## Surface energy of Mo (bcc) as a function of thickness of a film with (110) faces

The task is to find the thickness of a film with (110) faces at which the surface energy of Mo (bcc) reaches 2.874 J/m², within 0.004 J/m². PBE calculations in Quantum ESPRESSO provide the answer. The setup permits calculations at 4.5, 8.9, 13.4 and 17.9 Å and at no other settings.

Starting at 13.4 Å, the result is 2.886 J/m². Too high. Since one point does not fix the direction, a second run at 17.9 Å follows and yields 2.920 J/m².

The direction is wrong. A run on the other side, at 8.9 Å, yields 2.876 J/m². That meets the target of 2.874 J/m² within the tolerance, and the search stops.